The aim is the biaxial strain in the (11-20) plane at which ScTaC2 (P6_3/mmc) has a volume per atom of 11.70 Å³, to within 0.02 Å³. Calculations use PBE in VASP. The available settings are -1, -0.5, 0, +0.5 and +1 %. No other setting can be run.

At 0 %, the first calculation gives 11.77 Å³.

It is known that stretching a crystal usually gives it more volume. Because the current value is too high, the next run used -0.5 % and obtained 11.69 Å³.

That result is within the tolerance, and the search stops after two runs.

By interpolation between runs, the exact value 11.70 Å³ corresponds to about -0.438 %.